Target: a volume per atom of 22.91 Å³ for Al5InAs4P2 (Pmm2), within 0.06 Å³. Setting: biaxial strain in the (010) plane. Method: GFN1-xTB in tblite. Calculations are available only at -2.4, -1.2, 0, +1.2 and +2.4 %.

A first run at +1.2 % yields 22.56 Å³. Because stretching a crystal usually gives it more volume, a result that is too low points to +2.4 %. That setting gives 22.91 Å³. This is within the tolerance of the target, so the search stops.